# Screening crystals that contain iodine for a specified formation energy

Using PBE in GPAW, we calculate the formation energy of 13 crystals that contain iodine one after the other until one reaches −0.6549 eV/atom within 0.0700 eV/atom.

For each candidate, the mean nearest-neighbour distance is already known from previous calculations. The table collects these values.

| candidate | mean nearest-neighbour distance (Å) |
|---|---|
| Sb2Se8I (I422) | 2.58 |
| SrMgI4 (R-3m) | 3.03 |
| NaGaBiI (P6_3mc) | 2.90 |
| Cs2Au2I3Cl3 (Fmm2) | 2.79 |
| Zr2Fe2AsI (R3m) | 2.53 |
| TlPbI3 (cubic perovskite) | 3.43 |
| K5ICl4 (P4/mmm) | 3.25 |
| Ba2SeI2 (Ibam) | 3.27 |
| Cu2IF (Pmc2_1) | 2.21 |
| Ni2AsI (P-6m2) | 2.51 |
| Ag3SI (R32) | 2.65 |
| K2OsI5Br (I4mm) | 2.94 |
| InTlGeI3Cl3 (R3m) | 2.70 |

The choice of the next candidate follows a trend seen in earlier results for crystals that contain iodine: a larger mean nearest-neighbour distance mostly comes with a lower formation energy. A first calculation, for K2OsI5Br, returns −0.7467 eV/atom. Since the result falls short of the target, the next candidate has a smaller mean nearest-neighbour distance. We take Cs2Au2I3Cl3 (2.79 Å) and find −0.9759 eV/atom. Here Cs2Au2I3Cl3 departs from the expected trend and moves away from the target, so more than the mean nearest-neighbour distance matters. The search continues. We are below the target and move to Ag3SI, whose mean nearest-neighbour distance of 2.65 Å is smaller. This gives −0.1187 eV/atom. A linear estimate from the last two results places the target near a mean nearest-neighbour distance of 2.74 Å. We take InTlGeI3Cl3, the closest of those left at 2.70 Å, and obtain −0.6676 eV/atom. This is the crystal the search looks for, and the search ends after four runs.